So, for AlCoCu4Ag2 (Pmm2): which strain along [010] under uniaxial stress brings its uniaxial stress to -1.061 GPa, to within 0.200 GPa? We'll work it out with PET-OMat-S, using UPET 0.3.1. The runs are limited to -1.5, -0.75, +0.75 and +1.5 %, with nothing in between.

Starting at -1.5 %, we get -2.092 GPa. The value so far is too low, and we know that more stretching needs more tensile stress. That points us to +0.75 %, which gives 0.894 GPa.

From a straight line through the last two runs, the target should be around -0.72 %. We run at -0.75 %, the nearest available setting, and get -1.005 GPa. That's within the tolerance of the target, so we can stop here.